### Which pressure gives KHf2BiO6 (Amm2) the lattice parameter b I want

I wanted the pressure at which KHf2BiO6 (Amm2) has a lattice parameter b of 5.615 Å, to within 0.007 Å. To find it, I ran PET-OMAD-S in UPET. I have 0, 5, 10 and 15 GPa to choose from when setting up runs, and nothing in between.

Starting at 0 GPa, I get 5.747 Å. The result so far is too high. Since pressure usually shortens the lattice parameters, I moved to 10 GPa, which gives 5.648 Å.

From a linear estimate over the last two runs, the target should be near 13.3 GPa. The nearest setting I can use is 15 GPa: 5.610 Å. The target of 5.615 Å is met within the tolerance, and the search stops.